# Setting the Fermi velocity of InIr (CsCl type) by biaxial strain in the (001) plane

The Fermi velocity of InIr (CsCl type) depends on the biaxial strain in the (001) plane. Target: 3.62 ×10⁵ m/s, tolerance 0.04 ×10⁵ m/s. Each run is a PBE calculation in VASP. We can run at 0, +1, +2 and +3 % and at no other setting.

First run, at +3 %: 3.81 ×10⁵ m/s.

The first run used a setting at the end of the range. Its result was too high. Only settings on one side remain. The next run uses +2 %. It gives 3.61 ×10⁵ m/s.

The target was 3.62 ×10⁵ m/s. This result is within the tolerance, so the search stops.

An exact 3.62 ×10⁵ m/s would fall near +2.05 %, interpolated between runs.